# Search for a target minimum direct gap among crystals that contain silver

The search looks among 13 crystals that contain silver for one with a minimum direct gap of 0.553 eV, within 0.090 eV. Candidates are calculated one by one with r2SCAN+D3(BJ) in GPAW. All calculations use crystal structures relaxed previously with PBEsol. Known values of the mean atomic mass for all candidates are given below.

```
candidate	mean atomic mass (u)
In5AgS8 (F-43m)	67
Ag5Br4F (I4/mmm)	88
KAgCl2 (Cm)	54
AgBiS2 (R-3m)	95
AlAgO2 (R-3m)	42
ZnAg2SnS4 (I-42m)	66
LiAgCl2 (R3m)	46
Cu3AgO2 (R-3m)	55
CuAg2Br3 (P-3m1)	86
Ag3AsS3 (R3c)	71
K2GaAgCl6 (Fm-3m)	47
KAg2PS4 (I-42m)	52
NaAgCl2 (R3m)	50
```

Earlier results for crystals that contain silver show that those with a higher mean atomic mass mostly have a smaller minimum direct gap. This trend guided the choice of candidates.

1. The first candidate is Cu3AgO2, with a minimum direct gap of 1.018 eV.
2. Too high, so the search moves to a higher mean atomic mass. ZnAg2SnS4, with 66 u, gives 0.564 eV.

This crystal satisfies the target, and no further candidates are needed.